Among 11 crystals of two elements, we look for one with a Young's modulus of 60.81 GPa, within 5.00 GPa, calculating each candidate separately with MACE-MPA-0 in MACE 0.3.16.

Below, the mean nearest-neighbour distance of each candidate is given as found in earlier calculations.

| candidate | mean nearest-neighbour distance (Å) |
|---|---|
| Co7Si4 (P-6m2) | 2.29 |
| TiCu2 (P6/mmm) | 2.50 |
| SmGd (NiAs type) | 3.58 |
| Pt3Si2 (Cmcm) | 2.50 |
| Ni7Si4 (P-6m2) | 2.32 |
| TaW7 (Im-3m) | 2.76 |
| VGa2 (P6_222) | 2.60 |
| Al5Ni2 (R-3m) | 2.51 |
| GaFe5 (Cmmm) | 2.49 |
| CdSe (rock salt) | 2.87 |
| Al5Ni (P4/mmm) | 2.66 |

For crystals of two elements, earlier results suggest that the mean nearest-neighbour distance and the Young's modulus tend to move in opposite directions. Candidates with a larger mean nearest-neighbour distance are therefore expected to have a lower Young's modulus.

The first candidate is GaFe5, and its Young's modulus comes out as 199.46 GPa.

Since the value is too high, we turn to TaW7, with a larger mean nearest-neighbour distance of 2.76 Å. The result is 378.68 GPa.

For TaW7, the result moved away from the target. This shows that the mean nearest-neighbour distance is not the whole story. The search goes on from here. To bring the value down, the search moves to a larger mean nearest-neighbour distance. With 3.58 Å, SmGd is chosen, and it gives 59.79 GPa.

This crystal is the one that was looked for, and the search ends here.